# Picking a candidate from films with (100) faces that contain oxygen by electron affinity

This memo tracks a search through 9 films with (100) faces that contain oxygen for an electron affinity of 2.2 eV, within 0.2 eV. Each candidate is run separately with optB88-vdW in SIESTA 5.4.2. All structures used here come from an earlier relaxation with PBEsol.

From earlier calculations, the candidates have the following values of band gap:

```
candidate       crystal structure    film  band gap (eV)
Ga2O3(100)                   C2/m   6.0 Å            2.2
Sr2ZrHfO6(100)               I4/m   5.7 Å            3.9
HfGeO4(100)                  Cmmm   6.5 Å            1.6
ZrO2(100)                  Pca2_1   7.9 Å            3.5
BaZnSO(100)                  Cmcm   5.9 Å            2.2
SrZrO3(100)                  Pnma  11.6 Å            3.6
GeSnO4(100)               P-42_1m   9.2 Å            1.5
LaNbSi2O8(100)              I-4m2   3.4 Å            1.2
Hf2N2O(100)                  C2/m   4.4 Å            1.5
```

Earlier work on films with (100) faces that contain oxygen gives a useful rule of thumb: larger band gap, mostly smaller electron affinity. That is what steers the next pick. First up is ZrO2(100), with an electron affinity of 3.8 eV. Too high. Next is Sr2ZrHfO6(100), whose band gap is larger at 3.9 eV, and it gives 1.3 eV. A linear estimate from the last two points lands at about 3.8 eV for band gap. The closest remaining candidate is SrZrO3(100) (3.6 eV), which gives 2.3 eV. This one is within tolerance: SrZrO3(100) comes out at 2.3 eV against a target of 2.2 eV, found in three runs.